Matching a required elastic constant C12 within crystals that contain copper

Among 10 crystals that contain copper, the aim is an elastic constant C12 of 73.9 GPa (tolerance 3.0 GPa). Candidates are calculated one by one using PET-MAD-S 1.6 in UPET 0.3.1.

For each candidate, the formation energy is known from earlier calculations and is listed below.

```
candidate            formation energy (eV/atom)
Rb2CuBiCl6 (P4/mmm)                     -1.4392
BaCuTe2 (P4/nmm)                        -1.1034
Al3Cu (Cu3Au type)                      -0.0642
Cu2ICl (P3m1)                           -0.3922
Cu2AgSn (F-43m)                          0.1674
InCu2Au2Sn (I4mm)                       -0.0865
Sc2CuAg (P4mm)                          -0.1676
Y2CuAuSb4 (P-4m2)                       -0.6965
Al2CuRh (P3m1)                          -0.2298
CuPd2Sb (P-6m2)                         -0.1241
```

Among crystals that contain copper, previous calculations indicate that those with a higher formation energy tend to have a higher elastic constant C12. The search uses this trend.

The first candidate is Y2CuAuSb4, with an elastic constant C12 of 57.4 GPa. The value is too low. Next comes Al2CuRh, with a higher formation energy of -0.2298 eV/atom, giving 74.7 GPa. With the target of 73.9 GPa met, this crystal is the one sought, found after two runs.